Using rigid-ion Morse as run in LAMMPS, calculations are performed for Al4SnO8 (C2/m) at several values of the biaxial strain in the (001) plane until its strain normal to the plane lies within 0.09 % of 0.52 %. For this question, the available settings are -1.5, -0.75, +0.75 and +1.5 %. Runs at any setting in between cannot be made.

As a starting point, a run at +0.75 % yields −0.46 %. So far the value is too low. Since a crystal that is stretched in a plane usually gets thinner across it, the next setting should lie on the side that corrects this, and −1.5 % was chosen. It gave 0.98 %.

Drawing a straight line through the last two runs places the target near −0.78 %. The closest setting that can be used is −0.75 %, and there the result is 0.48 %. The result of 0.48 % at −0.75 % is within the tolerance, and −0.75 % is taken as the answer. In all, three runs were needed.